We sought, among 10 crystals that contain rubidium, one with a band gap of 1.146 eV, within 0.100 eV. The band gap was calculated for one candidate at a time, using LDA in GPAW 26.7.0. Prior to these calculations, all structures were relaxed with PBEsol. For every candidate, the mean atomic mass is available beforehand, as listed below.

```
candidate              mean atomic mass (u)
Rb3Ga4TlTe4Se4 (C222)                 97.87
Rb2PdC2 (P-3m1)                       60.28
Rb2CdSe2O6 (R-3m)                     48.84
CsRbPb2I6 (P4/mmm)                   139.42
RbLuSe2 (R-3m)                       104.59
Rb2LiRhF6 (P-3m1)                     39.48
RbNaMgF4 (P4/mmm)                     29.82
RbYTeO (Pmm2)                         79.49
RbZnH2I3O (Cc)                        68.70
Rb2ZnCdH4I6O2 (P1)                    71.63
```

In earlier results for crystals that contain rubidium, those with a higher mean atomic mass were mostly found to have a smaller band gap, and the candidates were selected accordingly.

The first candidate, RbZnH2I3O, gives a band gap of 2.711 eV. Being too high, the value calls for a higher mean atomic mass. For Rb3Ga4TlTe4Se4, with 97.87 u, the result is 1.188 eV. Since its value matches the target of 1.146 eV within the tolerance, this crystal is the one that was looked for.